# Finding the pressure that gives PtSe2 (CdI2 type) a prescribed Fermi velocity

The Fermi velocity of PtSe2 (CdI2 type) is to be brought to 4.89 ×10⁵ m/s, with a tolerance of 0.01 ×10⁵ m/s, by varying the pressure. All values are obtained from LDA calculations in FLEUR. All structures used here had been relaxed beforehand, with PBE+D3(BJ). Only a limited set of settings is available for the calculations, namely 0, 0.5, 1, 1.5 and 2 GPa.

The search is begun at 0 GPa, where 4.70 ×10⁵ m/s is found. The value from the first run, made at a limiting setting, is too low. The search is thus confined to one side, and 1 GPa is tried next, giving 4.83 ×10⁵ m/s.

A straight-line estimate from the last two runs gives approximately 1.46 GPa. The nearest possible setting, 1.5 GPa, is taken, and a value of 4.88 ×10⁵ m/s results. This value is accepted, as it lies within the tolerance of the target.